This section finds the biaxial strain in the (001) plane at which NbH (I4/mmm) has a volume per atom of 9.909 Å³, within 0.010 Å³. The runs use PBEsol in CP2K 2026.2. The calculations cover only the settings -1.5, -0.75, 0, +0.75 and +1.5 %.

The search starts at +1.5 %. This gives 9.996 Å³. The result so far is too high. Since stretching a crystal usually gives it more volume, the next setting is 0 %. It gives 9.835 Å³.

A straight line through the last two runs reaches the target at about +0.69 %. The nearest setting available is +0.75 %. It gives 9.908 Å³. That is within the tolerance, so no further run is needed.